In this part I wanted to find out at which pressure the lattice parameter a of InPd (CsCl type) reaches 3.1847 Å, within 0.0030 Å. To answer this I ran calculations with PBEsol in GPAW. I could only run the calculations at 0, 3, 6 and 9 GPa.

My first run, at 0 GPa, gave 3.2441 Å. Because pressure usually shortens the lattice parameters, and my value was too high, I tried 6 GPa next and obtained 3.2027 Å. The straight line through the two most recent points meets the target at about 8.6 GPa, so I chose 9 GPa as the nearest possible setting. This gave 3.1849 Å. That is close enough to the target of 3.1847 Å, and the search ended after three runs.

The table below lists all of my runs in the order I made them.

| pressure (GPa) | a (Å) |
|---|---|
| 0 | 3.2441 |
| 6 | 3.2027 |
| 9 | 3.1849 |